The question is which pressure brings the lattice parameter a of Pd2Ru3Si3Ge2 (Cmmm) to 4.2278 Å, within 0.0010 Å. Calculations with r2SCAN in the unnamed code answer it. Runs are possible only at 0, 1.5, 3 and 4.5 GPa.

Starting at 4.5 GPa yields 4.2107 Å. So far the result is too low. Since pressure usually shortens the lattice parameters, the next setting is 3 GPa. It gave 4.2194 Å. A straight line through the last two runs reaches the target near 1.6 GPa. The nearest available setting is 1.5 GPa. It gives 4.2283 Å. This meets the target of 4.2278 Å within the tolerance. The search stops after three runs.

For reference, each run from the steps above is listed here in sequence.

```
pressure (GPa)   a (Å)
4.5             4.2107
3               4.2194
1.5             4.2283
```